## Volume per atom of AgCl (rock salt) as a function of pressure

Task: find the pressure that brings the volume per atom of AgCl (rock salt) to 21.7 Å³ (tolerance 0.1 Å³). Method: GFN1-xTB, program: tblite 0.8.0. The calculations are restricted to the settings 0, 2, 4, 6 and 8 GPa.

At 2 GPa, the first run yields 21.1 Å³.
With the value too low, the next setting is chosen on the side indicated by physics: pressure lowers the volume per atom. This gives 0 GPa, with the result 21.7 Å³.
This meets the target 21.7 Å³ within the tolerance. The search ends, having taken two runs.